# BiSI (Pnma): finding the strain along [010] under uniaxial stress that gives a chosen electronic permittivity

Which strain along [010] under uniaxial stress brings the electronic permittivity of BiSI (Pnma) to 10.589, within 0.010? Calculations with PBE+D3(BJ), carried out in the unnamed plane-wave code, settle this. Calculations can be run only at the settings -1.5, 0, +1.5 and +3 %.

The search starts at +1.5 %, where the value is 10.481. The first result is too low. A second run at -1.5 % is needed to see the trend, and it gives 10.365. The last two runs define a straight line. It meets the target at roughly +4.3 %, so the next run is at +3 %. The value is 10.591. This value is close enough to the target of 10.589. No further run is needed.